### Finding a crystal with a given transverse speed of sound among crystals of space group R-3m

The question was which of 16 crystals of space group R-3m reaches a transverse speed of sound of 3.11 km/s within 0.09 km/s, and we answered it by calculating one candidate at a time with PET-OMAD-S in UPET. Below, each candidate is shown with its known mean atomic mass.

```
candidate   mean atomic mass (u)
YScIn2N4                    52.4
TiMo3                       83.9
NaTiS2                      33.7
LiLa2Ag3                   101.4
Pd5Pt3                     139.7
Zr3Hf2N5                    70.1
Mg3ZnSn2O8                  36.0
RbLaSe2                     95.6
Ba2CuIO2                    82.9
Ti3SiS8                     35.7
GaInO2                      54.1
K3Cu3P2                     46.2
Ba2CuClO2                   67.6
Ba2CuBrO2                   75.0
Sr2Zn4InTl                  94.5
GaSb                        95.7
```

Since crystals of space group R-3m with a higher mean atomic mass have mostly shown a lower transverse speed of sound in earlier results, the candidates are chosen with this in mind.

The first candidate is Sr2Zn4InTl, whose transverse speed of sound comes out as 1.50 km/s. The value is below the target, and the next candidate therefore has a lower mean atomic mass. For Ti3SiS8, with 35.7 u, the result is 3.12 km/s. This lies within the tolerance around the target of 3.11 km/s, so this crystal is the one sought, found after two runs.